Selecting a crystal from films with (001) faces by its ionisation energy

Among 9 films with (001) faces, I look for one whose ionisation energy is 7.046 eV within 0.100 eV. Each candidate gets its own PBE calculation in CP2K. The table gives the band gap of each candidate, taken from earlier calculations.

| candidate | crystal structure | film | band gap (eV) |
|---|---|---|---|
| NaTaO3(001) | Pnma | 11.1 Å | 2.97 |
| NaBr(001) | rock salt | 6.0 Å | 4.30 |
| Si(001) | diamond | 9.6 Å, H-capped | 1.49 |
| ZnSnO3(001) | C2/m | 12.0 Å | 1.43 |
| Pb3Se2S(001) | Immm | 19.6 Å | 0.30 |
| ZrGeO4(001) | I4_1/a | 5.3 Å | 3.42 |
| PbS(001) | – | 15 Å, Pb at the surface | 0.58 |
| ZnWO4(001) | P2/c | 5.0 Å | 3.88 |
| MgO(001) | Pm-3n | 9.4 Å | 0.51 |

I choose the next candidate using a trend seen earlier for films with (001) faces: where the band gap is larger, the ionisation energy is mostly higher as well.

I start with Si(001), which gives 5.137 eV. That is too low, so I take a crystal with a larger band gap next: ZrGeO4(001), whose band gap is 3.42 eV. It gives 7.363 eV. A linear estimate from the last two results gives a band gap of roughly 3.15 eV. The closest remaining candidate is NaTaO3(001) (2.97 eV), which yields 6.217 eV. No untried candidate has a band gap in the window from 2.97 eV to 3.42 eV, which is where the results and the search rule point. I therefore end the search after three runs. The nearest value came from ZrGeO4(001): 7.363 eV.